Our aim is an ionisation energy of 4.824 eV for AlGaIn2Sb4 (P3m1), within 0.020 eV. The setting to vary is the thickness of a film with (11-20) faces, and each run is an LDA calculation in SIESTA. We took structures that had already been relaxed with PBEsol. Runs can be done at 4.5, 6.7, 8.9 and 11.2 Å, but not at any setting in between or beyond.

The first run, at 6.7 Å, gives 5.016 eV.

Since the result is too high and the direction is not yet known, we make a second run at 8.9 Å. The result is 4.935 eV.

The change helped, just not enough, so we push on to 11.2 Å. The result there is 4.826 eV.

That meets the target of 4.824 eV. The search is complete after three runs.